Selection from crystals that contain magnesium by mean nearest-neighbour distance

Calculations with MACE-MPA-0+D3(BJ) in MACE are performed on one candidate at a time to find which of 11 crystals that contain magnesium has a mean nearest-neighbour distance of 2.648 Å, within 0.030 Å.

The mean atomic mass is already known for each candidate and is listed in the following table.

```
candidate   structure  mean atomic mass (u)
MgZn2O3          Imm2                  33.8
Mg4ZnO5        I4/mmm                  24.3
MgSn7O8          I4mm                  61.5
Mg3AsP          P-42m                  35.8
MgZnGe2O6          R3                  33.1
Mg3Zn2Se5      I4/mmm                  59.9
Mg2ZnCdCl8        P-1                  42.5
MgZnS2           P3m1                  38.5
Mg3As2          Pn-3m                  44.6
MgZn5O6          P3m1                  37.3
MgZnAl4O8       F-43m                  23.3
```

The choice of candidates was guided by earlier results for crystals that contain magnesium, according to which those with a higher mean atomic mass mostly show a larger mean nearest-neighbour distance.

A value of 2.358 Å is found for the first candidate, MgZnS2. To raise the result, a crystal with a higher mean atomic mass is selected: Mg3As2 (44.6 u). Its calculation yields 2.669 Å. At 2.669 Å, Mg3As2 lies within the tolerance, and two runs were required to find it.